Searching crystals of three elements for a target Young's modulus

Which of 13 crystals of three elements has a Young's modulus of 207 GPa, within 10 GPa? Each candidate is calculated in turn. The calculations use MACE-MPA-0 in MACE 0.3.16.

Each candidate already has a calculated volume per atom. The values are as follows.

```
candidate,volume per atom (Å³)
ZnFeCo2 (P4/mmm),11.938
YSc2N3 (P-3m1),12.625
Ta3NbC4 (Cmmm),11.251
ZrCrN2 (P4/mmm),10.734
Ni4Si3Ge (Pm),12.469
RuBiO3 (R3m),13.470
Zn4Ga2O7 (P6_3/mmc),11.734
Al2CoNi (P2/m),12.295
RbInS2 (I4/mcm),28.912
Hg2SeS (R-3m),23.260
Si11Sn3C2 (Cm),19.741
Y2Sc2O (P4/mmm),21.894
Ir3SnO8 (Immm),11.526
```

The candidates are crystals of three elements. For such crystals of three elements, earlier results link a larger volume per atom with a lower Young's modulus in most cases. The choice relies on this link.

1. The search starts with Zn4Ga2O7. The result is 124 GPa.
2. The result is too low. Next comes ZrCrN2, with a smaller volume per atom of 10.734 Å³. Its value is 262 GPa.
3. That is too high. The next candidate has a larger volume per atom. It is Ir3SnO8, with a volume per atom of 11.526 Å³. It gives 212 GPa.

That is the crystal looked for. No further candidates are needed.